The mean nearest-neighbour distance of ThRh2 (P6_3/mmc) is to be brought to 2.7481 Å, within 0.0020 Å, by adjusting the pressure. All runs use PBEsol in the unnamed code. Calculations are available only at the following settings: 0, 1.5, 3, 4.5 and 6 GPa.

The search begins at 0 GPa, which gives 2.7720 Å. At this stage the result is too high. It is known that pressure usually brings the atoms closer together. The search therefore moves to 3 GPa, where the value is 2.7559 Å. A linear estimate from the last two results places the target near 4.5 GPa. At 4.5 GPa, the closest setting available, the value is 2.7483 Å. The target is thereby reached within the tolerance, which ends the search after a total of three runs.